Among crystals that contain yttrium, a crystal with the wanted band gap

The question for this entry: which of 14 crystals that contain yttrium has a band gap of 2.64 eV, within 0.20 eV? We calculate the band gap with r2SCAN in GPAW 26.7.0, one candidate at a time. Before these calculations, all structures had been relaxed with PBEsol. We have the mean atomic mass for all candidates in hand. Here it is.

<table>
<tr><th>candidate</th><th>structure</th><th>mean atomic mass (u)</th></tr>
<tr><td>YNbO4</td><td>Cmmm</td><td>40.97</td></tr>
<tr><td>Y3GaC</td><td>Pm-3m</td><td>69.69</td></tr>
<tr><td>YScGaN3</td><td>Cmmm</td><td>40.93</td></tr>
<tr><td>CsY2AsC</td><td>P4mm</td><td>79.53</td></tr>
<tr><td>YSc3S4</td><td>Pm-3m</td><td>44.00</td></tr>
<tr><td>YInO3</td><td>P3m1</td><td>50.34</td></tr>
<tr><td>Y2GaInO6</td><td>P-6m2</td><td>45.83</td></tr>
<tr><td>CsYTe2</td><td>R-3m</td><td>119.25</td></tr>
<tr><td>YVO4</td><td>I4_1/a</td><td>33.97</td></tr>
<tr><td>YTe</td><td>WC type</td><td>108.25</td></tr>
<tr><td>YSc2AlO6</td><td>P-6m2</td><td>30.18</td></tr>
<tr><td>Y2GaInO6</td><td>R3</td><td>45.83</td></tr>
<tr><td>YBiH2O4</td><td>Pm</td><td>45.49</td></tr>
<tr><td>YTaSi2O8</td><td>I-4</td><td>37.83</td></tr>
</table>

To pick candidates we lean on earlier results for crystals that contain yttrium: those with a higher mean atomic mass mostly have a smaller band gap.

For YSc3S4, the first candidate, the band gap is 0.00 eV. To bring the value up we choose a lower mean atomic mass: YVO4 has 33.97 u and gives 3.12 eV. A straight line through the last two results puts the target at a mean atomic mass of about 35.51 u. Of the candidates left, YTaSi2O8 comes nearest (37.83 u), and it gives 3.92 eV. The value for YTaSi2O8 moved the wrong way, which shows that the mean atomic mass is not the whole story. We keep going. To bring the value down we choose a higher mean atomic mass: YNbO4 has 40.97 u and gives 2.76 eV. This is close enough to the target of 2.64 eV, and the search ends with this crystal after four runs.